Here we search among crystals. There are 10 films with (11-20) faces to choose from. We want an ionisation energy of 5.19 eV (within 0.04 eV). Each calculation uses VASP with LDA and covers one candidate. From earlier calculations, we have the following values of band gap.

```
candidate          crystal structure             film  band gap (eV)
MgHgSe2(11-20)                  P3m1            4.3 Å          2.097
SiGeSn2(11-20)                   R3m  4.2 Å, H-capped          1.638
Cd5Te4S(11-20)                   R3m            6.7 Å          1.437
In3AsP2(11-20)                  P3m1            8.3 Å          1.094
NaLuS2(11-20)                   R-3m            7.6 Å          2.432
Ga2In2As3P(11-20)                R3m            8.2 Å          1.039
Sr2CaF6(11-20)                 P-3m1            5.9 Å          5.496
GaAlAs2(11-20)                   R3m           10.0 Å          0.678
Ga2AsP(11-20)                    R3m            9.7 Å          0.687
Al2InBSb4(11-20)                 R3m           10.5 Å          0.301
```

For films with (11-20) faces, past results show a trend. When the band gap is larger, the ionisation energy is mostly higher as well. We let this guide the search. We begin with In3AsP2(11-20). Its calculated ionisation energy is 5.27 eV. Too high, so the next pick has a smaller band gap. That is Ga2In2As3P(11-20), at 1.039 eV, and it comes out at 5.22 eV. That is our crystal. In total we made two runs.